A crystal with an electronic permittivity of 3.6, to within 0.2, is to be found among 12 crystals of two elements. Each candidate is calculated in turn with LDA in Quantum ESPRESSO. All calculations were performed on structures previously relaxed with PBE.

Earlier calculations provide the minimum direct gap of every candidate. The values are shown below.

| candidate | minimum direct gap (eV) |
|---|---|
| BP (wurtzite) | 2.7 |
| AgCl (rock salt) | 2.7 |
| B6Sb (R-3m) | 2.3 |
| La2O3 (P-3m1) | 3.8 |
| AlN (zinc blende) | 4.0 |
| Si3N4 (I-43d) | 4.1 |
| GaN (zinc blende) | 1.6 |
| Y2O3 (P-3m1) | 4.3 |
| AlP (zinc blende) | 2.9 |
| SiO2 (rutile) | 5.0 |
| LiI (wurtzite) | 4.1 |
| GaP (zinc blende) | 1.4 |

Earlier results for crystals of two elements show that those with a larger minimum direct gap mostly have a lower electronic permittivity. This was used to guide the choice of candidates. The search begins with Y2O3, which gives 4.5. A crystal with a larger minimum direct gap is required, as the last value is too high. SiO2, whose minimum direct gap is 5.0 eV, yields 3.5. The target of 3.6 is matched within the tolerance by this crystal, and the search was closed after two runs.